The question is at what biaxial strain in the (110) plane the density of InAgPt6 (P4/mmm) reaches 18.261 g/cm³, to within 0.030 g/cm³. It is answered by calculations with r2SCAN in VASP. For reference, the available settings are -2, -1, 0, +1 and +2 %, and no others.

At 0 % the calculation returns 18.121 g/cm³. Because stretching a crystal usually lowers its density, and the current value is too low, -2 % is the setting to try next. It gives 18.329 g/cm³. Drawing a straight line through the last two points puts the target near -1.3 %. We run the nearest available setting, -1 %, and get 18.243 g/cm³. That meets the target: -1 %, with 18.243 g/cm³, after three runs in all.